We search 13 crystals that contain lead for a maximum zone-centre phonon frequency without LO shift of 262.39 cm⁻¹, allowing a tolerance of 30.00 cm⁻¹. Each candidate is treated individually with the unnamed plane-wave code at the r2SCAN level.

Earlier calculations provide the bulk modulus for every candidate, as summarised in the following table.

| candidate | structure | bulk modulus (GPa) |
|---|---|---|
| LaScPb | I4/mmm | 57 |
| SnPbC2 | P3m1 | 115 |
| CaSn2PbO6 | P4/mmm | 171 |
| Ba2SnPbO6 | Fm-3m | 125 |
| CdCu2PbTeS3 | Cm | 59 |
| PbZrO3 | cubic perovskite | 171 |
| HfTi2Pb3O9 | Cm | 98 |
| SiPbC2 | P3m1 | 147 |
| Sr2HfPbO6 | Fm-3m | 153 |
| TaPbS2 | P6_3/mmc | 78 |
| OsPb | P2_13 | 144 |
| Cs2GePbI6 | Fm-3m | 19 |
| Ba2HfPbO6 | P4/mmm | 147 |

For crystals that contain lead, prior data suggest that the bulk modulus and the maximum zone-centre phonon frequency without LO shift rise together: a higher bulk modulus mostly coincides with a higher maximum zone-centre phonon frequency without LO shift. This relation is used to guide the search.

The first candidate is SnPbC2, with a calculated maximum zone-centre phonon frequency without LO shift of 633.56 cm⁻¹.

With the result too high, LaScPb is selected for its lower bulk modulus (57 GPa). Its calculated value is 201.41 cm⁻¹.

Drawing a straight line through the last two points, the target corresponds to a bulk modulus near 65 GPa. Of those left, CdCu2PbTeS3 is closest at 59 GPa, and its result is 280.04 cm⁻¹.

Accordingly, this is the crystal in question, and the search ends here.